## The volume per atom of SrCuTeF (P4/nmm) as a function of strain along [100] under uniaxial stress

At what strain along [100] under uniaxial stress is the volume per atom of SrCuTeF (P4/nmm) equal to 19.93 Å³, within 0.02 Å³? We settle this with PBEsol calculations in the unnamed plane-wave code. Only the settings -2.4, -1.2, 0, +1.2 and +2.4 % can actually be computed here.

A first run at 0 % comes out at 19.96 Å³.

The current value is too high. From physics, stretching a crystal usually gives it more volume, so the search moves on to -1.2 %. The result is 19.88 Å³.

No setting works here. The settings -1.2 % and 0 % are neighbours, and the target 19.93 Å³ falls between their results without either being close enough. The best we can do is 0 %, at 19.96 Å³. Interpolating linearly, the target would be hit at about -0.5 %.